## Tuning the Fermi velocity of PdIr2 (I4/mmm) by varying the strain along [001] under uniaxial stress

Using GPAW with RPBE, we search for the strain along [001] under uniaxial stress at which the Fermi velocity of PdIr2 (I4/mmm) equals 4.18 ×10⁵ m/s within 0.03 ×10⁵ m/s. The geometries come from an earlier relaxation with PBE. Calculations are possible at -4.5, -3, -1.5 and 0 %, but not at any setting in between.

We start at 0 %, which gives 3.84 ×10⁵ m/s. At the extreme setting the value is too low. With no setting further out to try, the search has to continue on the opposite side, and −1.5 % is the next candidate. Its result is 3.98 ×10⁵ m/s. A linear estimate from the last two runs puts the target at about −3.6 %. The nearest setting we can use is −3 %, giving 4.12 ×10⁵ m/s. Not far enough yet, so the next run goes further, to −4.5 %. The result is 4.26 ×10⁵ m/s. No available setting meets the target. The results for the neighbouring settings −4.5 % and −3 % bracket 4.18 ×10⁵ m/s, yet both lie outside the tolerance. The best we can do is −3 %, which gives 4.12 ×10⁵ m/s, and linear interpolation puts the target at roughly −3.6 %.